The aim is to find, among 10 crystals of two elements, one with a volume per atom of 18.1 Å³, within 0.7 Å³. Candidates are calculated one after the other with rSCAN in VASP. The mean atomic mass of every candidate is already known and is listed below.

```
candidate           mean atomic mass (u)
YCd (CsCl type)                   100.66
NiCu (P4/mmm)                      61.12
MoN (WC type)                      54.98
CrN (NiAs type)                    33.00
TaCo3 (Cu3Au type)                 89.44
NiSb (rock salt)                   90.23
TiTa (Cmmm)                       114.41
GaN (rock salt)                    41.87
GeSn (Pmma)                        95.67
Nb3Bi (Pm-3n)                     121.92
```

The search is guided by earlier results for crystals of two elements, in which a higher mean atomic mass mostly came with a larger volume per atom. The search starts with TaCo3, which gives 11.7 Å³. The result falls short of the target. Next comes TiTa, whose mean atomic mass is higher at 114.41 u. Result: 17.5 Å³. The crystal meets the criterion, so no further candidate is needed. Total: two runs.